### Selection of a crystal with a given minimum direct gap from a set of crystals of space group P3m1

A minimum direct gap of 0.91 eV, within 0.10 eV, is sought among 14 crystals of space group P3m1. For this purpose, the candidates are calculated individually with CP2K at the optB88-vdW level. All calculations were performed on structures previously relaxed with PBE. The following table gives the known mean atomic mass of each candidate.

```
candidate   mean atomic mass (u)
YAl4BN6                       24
ScAl4BN6                      21
Al4GaBN6                      23
HfSi4C5                       35
Ge2SnTeSe2                    92
CdPbTe2                      144
MgCdTe2                       98
AlGaIn2N4                     48
ScGaBN3                       28
B2PN                          17
Al4InBN6                      26
Al6Sb2As3P                    55
ZrSiC2                        36
Si4GeC5                       25
```

Among crystals of space group P3m1, earlier results indicate that the minimum direct gap is mostly smaller where the mean atomic mass is higher. This trend was used in selecting candidates.

Starting with HfSi4C5, a value of 1.22 eV is obtained.

This result is too high, so a crystal with a higher mean atomic mass is taken next: AlGaIn2N4, with a mean atomic mass of 48 u. It gives 0.53 eV.

From a linear estimate, a mean atomic mass of about 41 u is expected to give the target. The calculation is therefore performed for ZrSiC2 (36 u), the closest remaining candidate, giving 0.81 eV.

This crystal is thus the one sought, and no further candidates were calculated. In total, three runs were made.